The target is a formation energy of 0.1175 eV/atom for SiGe (Cm), within 0.0030 eV/atom, and the setting to find is the share of Ge replaced by Sn. The runs used PBE in SIESTA. We can only run the calculations at 0, 33.3, 66.7, 83.3 and 100 %.

The first setting is 66.7 %. The result is 0.1086 eV/atom.

The value lies below the target. To learn which way to go, a second run was made at 100 %, giving 0.1465 eV/atom.

The results at 66.7 % and 100 % bracket the target. At 83.3 %, between them, the value is 0.1173 eV/atom.

The target is met at 83.3 %, with 0.1173 eV/atom, after three runs in total.

An interpolation between the runs places exactly 0.1175 eV/atom at about 83.4 %.